The question is: what thickness of a film with (100) faces brings the mean nearest-neighbour distance of ZrTi2O (Cmmm) to 2.107 Å, to within 0.001 Å? The calculations use PET-OMAD-S in UPET. Only the following settings can be used in a run: 4.7, 7, 9.3 and 11.7 Å.

We start at 11.7 Å. The result is 2.113 Å. The result of the first run, made at the edge of the range of settings, was above the target. This leaves settings on one side only. Of these, 7 Å is run next, with the result 2.107 Å. The result meets the target of 2.107 Å within the tolerance. The search stops here.